# Tuning the lattice parameter a of ZrTa2NbSi4 (Pmmm) by pressure

This entry seeks the pressure at which ZrTa2NbSi4 (Pmmm) has a lattice parameter a of 3.631 Å. A deviation of 0.003 Å is accepted. The runs use PET-OMat-S in UPET. The permitted settings are 0, 3, 6 and 9 GPa. Runs at other settings are not possible.

The search starts at 0 GPa. The value there is 3.644 Å.

The result up to now is too high. The relevant fact is that pressure usually shortens the lattice parameters. This points toward 6 GPa. At 6 GPa the value is 3.612 Å.

By a linear estimate, the target lies near 2.4 GPa. The next run uses 3 GPa, which is nearest. It gives 3.629 Å.

This is close enough to the target. No further runs are needed.